At what thickness of a film with (11-20) faces would the surface energy of TaNbP2 (P-6m2) reach 2.44 J/m², within 0.01 J/m²? Calculations with PBE in CP2K were used to find out. Only a fixed set of settings was available for the simulations: 5, 6.6, 8.3 and 10 Å.

Starting at 5 Å, the calculation returned 2.33 J/m². An extreme setting opened the search and produced a value below the target. The next step therefore went the only way left, to 8.3 Å, where the result was 2.46 J/m². The target lay between the results at 5 Å and 8.3 Å, so the next run was at 6.6 Å, between them. It gave 2.44 J/m². The value was within the tolerance of the target, which ended the search after three runs.